# Finding the pressure that gives ZrReTe2S2 (P-6m2) a chosen volume per atom

For ZrReTe2S2 (P-6m2), the volume per atom should reach 22.476 Å³, within 0.050 Å³. The task is to find the pressure at which this happens. Each run is an r2SCAN+rVV10 calculation in VASP 6.6.1. The calculations can only be done at 0, 0.5, 1, 1.5 and 2 GPa.

The first run, at 0 GPa, gives 23.084 Å³. So far the result is too high. Since pressure lowers the volume per atom, the next setting should be 1 GPa. The run with 1 GPa gives 22.464 Å³. The result matches 22.476 Å³ within the tolerance. So the search stops after two runs.